**Matching a wanted change in volume per atom among indium-doped crystals**

Which of 17 indium-doped crystals has a change in volume per atom of 1.420 %, within 0.100 %? I calculated the change in volume per atom with PET-MAD-S 1.6 in UPET 0.3.1, one candidate at a time.

Earlier calculations already give the distance to the site's neighbours of each candidate, and I have collected them in the table below.

| candidate | crystal structure | defect | mean distance to neighbours (Å) |
|---|---|---|---|
| Cu3Sn | P6_3/mmc | In-doped, cell of 24 atoms | 2.7426 |
| SiGe4Sn3 | Cm | In-doped, cell of 32 atoms | 2.6359 |
| LaAlNi4 | P-6m2 | In-doped, cell of 36 atoms | 2.5657 |
| TiSi2 | Fddd | In-doped, cell of 36 atoms | 2.7613 |
| MgO | wurtzite | In-doped, cell of 36 atoms | 2.0833 |
| SrAuSi3 | I4mm | In-doped, cell of 25 atoms | 2.6937 |
| Cu2HgSiSe4 | I-4 | In-doped, cell of 32 atoms | 2.5862 |
| YNi2Si2 | I4/mmm | In-doped, cell of 25 atoms | 2.5383 |
| Si3Ge | P-4m2 | In-doped, cell of 32 atoms | 2.5404 |
| Si3Ge11 | Cm | In-doped, cell of 28 atoms | 2.5707 |
| Zr5TaGe4 | P4/m | In-doped, cell of 30 atoms | 2.8721 |
| Cu3Se2 | P-42_1m | In-doped, cell of 30 atoms | 2.7091 |
| BaRuO3 | R-3m | In-doped, cell of 30 atoms | 2.1543 |
| TaSiC2 | P6_3mc | In-doped, cell of 32 atoms | 2.1742 |
| TiAg | P4/nmm | In-doped, cell of 32 atoms | 2.9404 |
| ZrAl3 | I4/mmm | In-doped, cell of 32 atoms | 2.9868 |
| CaAl2 | cubic Laves | In-doped, cell of 24 atoms | 2.9197 |

For indium-doped crystals, earlier results show a clear tendency: a larger distance to the site's neighbours mostly comes with a smaller change in volume per atom. I let this guide the choice.

1. I started with In-doped ZrAl3, which gives 1.072 %.
2. Falling short of the target, I turned to a crystal with a smaller distance to the site's neighbours, In-doped CaAl2 at 2.9197 Å. It gives 1.416 %.

That meets the target of 1.420 %, so this crystal is the one.